From a set of 10 crystals that contain scandium, a crystal with an effective hole mass of 0.439 mₑ is sought, with a tolerance of 0.040 mₑ. The effective hole mass is computed for one candidate at a time using rVV10 in the unnamed code.

The table below lists the previously calculated minimum direct gap for each of the candidates.

```
candidate   structure  minimum direct gap (eV)
ScPbPCl2        P-6m2                    0.859
Sc2Ge2Te5       P-3m1                    0.850
ScGaBN3          Amm2                    1.328
Sc3GeSbSe7       P3m1                    0.903
Sc2GeTe2S2        R3m                    0.818
Sc2Ge2S5        P-3m1                    1.079
ScGeSbS4          R3m                    0.387
ScGe2SbS5        P3m1                    0.887
ScGeSb3S7        P3m1                    0.693
Sc4Te5Se           Cm                    0.415
```

Previous calculations on crystals that contain scandium show a tendency for the effective hole mass to be larger when the minimum direct gap is larger. This tendency informs the choice of the next candidate.

The first candidate is ScGe2SbS5, whose effective hole mass comes out as 1.326 mₑ. The target has been exceeded, which calls for a smaller minimum direct gap. The next candidate is ScGeSb3S7, with 0.693 eV, and the result is 0.941 mₑ. From the last two results, a linear estimate indicates a minimum direct gap of approximately 0.440 eV. The next candidate is therefore Sc4Te5Se (0.415 eV), with the result 0.452 mₑ. The target of 0.439 mₑ is met by Sc4Te5Se, which gives 0.452 mₑ. In total, three runs were required.